Runs at different values of the pressure were performed with LDA in SIESTA in order to bring the maximum atomic spin moment of SrCaRu2O6 (I-42m) to 0.63 μB, within 0.01 μB. All calculations were performed on structures previously relaxed with PBEsol. The settings accessible to the calculations are restricted to 0, 4, 8 and 12 GPa.

Starting at 12 GPa, the calculation yields 0.52 μB. Since the value at the extreme setting used first was too low, the search was continued on the only remaining side, with 8 GPa. A value of 0.57 μB was obtained. A linear estimate from the last two runs places the target at about 3.2 GPa. The calculation is therefore performed at 4 GPa, the closest available setting, and yields 0.63 μB. Since the deviation from 0.63 μB is within the tolerance, this setting was accepted and the search was terminated after three runs.